### Finding the biaxial strain in the (0001) plane at which NiSb (NiAs type) reaches a target volume per atom

This search targets a volume per atom of 17.20 Å³ (within 0.03 Å³) for NiSb (NiAs type) by varying the biaxial strain in the (0001) plane. All runs use PBEsol in VASP. Calculations were feasible at -1, 0, +1 and +2 % and at no other setting.

A first calculation at 0 % results in 16.84 Å³. At this point my result was too low. It is known that stretching a crystal usually gives it more volume, so the next setting I chose was +2 %, and it yielded 17.21 Å³. The result agrees with 17.20 Å³ within the tolerance, which concluded the search. In total I made two runs.